### Setting the lattice parameter c of AgIrRu2 (Pmmm): a search over share of Ru replaced by Pd

AgIrRu2 (Pmmm): the share of Ru replaced by Pd is sought at which the lattice parameter c equals 5.609 Å within 0.003 Å. Runs use MACE-MPA-0 in MACE. The available settings are limited to 0, 6.25, 12.5 and 25 %.

First run, at 25 %: 5.664 Å. Run one sat at the edge of the available settings and came out too high. With one side left to search, 6.25 % is next. Result: 5.608 Å. The run at 6.25 % meets the target of 5.609 Å with 5.608 Å, after two runs.